## Screening of crystals that contain cadmium for bulk modulus

Which of 11 crystals that contain cadmium has a bulk modulus of 91 GPa, within 3 GPa? The bulk modulus is calculated for one candidate at a time with LDA in Quantum ESPRESSO. For each candidate, the formation energy from earlier calculations is as follows.

\begin{tabular}{lr}
\hline
candidate & formation energy (eV/atom) \\
\hline
CdSe (zinc blende) & -0.5287 \\
ScCd (CsCl type) & -0.3601 \\
Ba3CdO4 (Pm-3m) & -2.2959 \\
Cd3Pd2 (P-3m1) & -0.2874 \\
Be3CdSe3S (R3m) & -0.7368 \\
CdS (rock salt) & -0.6015 \\
CdS (wurtzite) & -0.6748 \\
BaCd3F8 (Pm-3m) & -2.7077 \\
Ba3ZnCd2 (P-3m1) & -0.2503 \\
ZrCdO3 (R-3) & -2.7551 \\
GaInCdTe4 (I-4) & -0.3101 \\
\hline
\end{tabular}

In earlier results for crystals that contain cadmium, those with a higher formation energy mostly showed a lower bulk modulus. Candidates are chosen with this in mind. Be3CdSe3S is taken first and gives 77 GPa. Too low, so the search turns to a lower formation energy, choosing Ba3CdO4 (-2.2959 eV/atom), which gives 92 GPa. The search ends here, as this crystal fulfils the requirement.